A crystal with the target longitudinal speed of sound among crystals that contain nitrogen

I looked for a crystal among 12 crystals that contain nitrogen with a longitudinal speed of sound of 9.064 km/s, within 0.100 km/s, calculating the longitudinal speed of sound for one candidate at a time with PET-OMat-S in UPET.

For reference, the candidates and their volume per atom, known from earlier calculations, are:

```
candidate,volume per atom (Å³)
Ti2NbN3 (I4/mmm),10.2
In2Co6CN (Fm-3m),11.3
NbCrN2 (Imma),10.0
Ta2MoCN2 (P-6m2),10.8
Zr3HfC3N (R3m),12.7
VMoN2 (Imm2),9.4
ZnGeN2 (R-3m),9.9
Cr2W2P3N (P3m1),12.6
MgIr3N (Pm-3m),13.8
HfMo2CN2 (P3m1),10.8
ZrNbN2 (C2/m),11.6
In6Sb5N (P-4m2),32.2
```

For crystals that contain nitrogen, earlier calculations show that the longitudinal speed of sound mostly falls as the volume per atom rises: a larger volume per atom usually comes with a lower longitudinal speed of sound. This guided my choice.

1. Starting with In2Co6CN, I obtain 5.846 km/s.
2. To raise the result, I turned to ZnGeN2, which has a smaller volume per atom of 9.9 Å³. Its result is 6.378 km/s.
3. The value is below the target. Moving to a smaller volume per atom, I calculated VMoN2, whose volume per atom is 9.4 Å³, and found 9.069 km/s.

The search therefore ends here, with this crystal as the one sought.